### On the share of Sb replaced by Bi at which Sb2TeSe2 (R3m) attains a set volume per atom

Target: a volume per atom of 30.5 Å³ for Sb2TeSe2 (R3m), within 0.1 Å³, reached by adjusting the share of Sb replaced by Bi. Each run is an rVV10 calculation in the unnamed code. Only the settings 0, 25, 50, 75 and 100 % can be used for runs.

First, 50 % is tried, giving 31.0 Å³. This lies above the target. For a second point, the run at 0 % gives 30.1 Å³. The last two runs, joined by a straight line, point to about 22 %. At 25 %, the nearest available, 30.6 Å³ is obtained. At 25 % the result, 30.6 Å³, meets the target. The search stops here.

All runs described above are listed below in the order in which they were made.

```
share replaced (%)  volume per atom (Å³)
50                                  31.0
0                                   30.1
25                                  30.6
```